The target is a band gap of 0.839 eV (within 0.020 eV) for GeTe (single layer). Calculations with rSCAN in GPAW locate the required biaxial strain in its plane. All structures had previously been relaxed at the r2SCAN level. The accessible settings are limited to -1, 0, +1 and +2 %.

Initially, at +2 %, the value is 1.137 eV. Starting from the outermost setting produced a result that was too high. This leaves one side of the range, and +1 % is tried next, giving 1.083 eV. The last step went the right way but not far enough, so 0 % is next. It gives 1.025 eV. Moving further in the same direction, we run at −1 % and obtain 0.836 eV. The result agrees with the target of 0.839 eV within the tolerance, and the search is complete. The interpolated setting for exactly 0.839 eV is about −0.98 %.